**Tuning the volume per atom of GaIn3As2N2 (Cmm2) by share of In replaced by Al**

To establish the share of In replaced by Al at which the volume per atom of GaIn3As2N2 (Cmm2) equaled 19.19 Å³ to within 0.20 Å³, a series of PBE calculations was run in Quantum ESPRESSO 7.5. Only the settings 0, 33.3, 66.7 and 100 % were available for the calculations.

The first run, at 66.7 %, gave 17.65 Å³. The first value was too low. To find the direction of change, a run at 33.3 % was added, yielding 19.13 Å³. This value fell within the tolerance, so the search was concluded after two runs.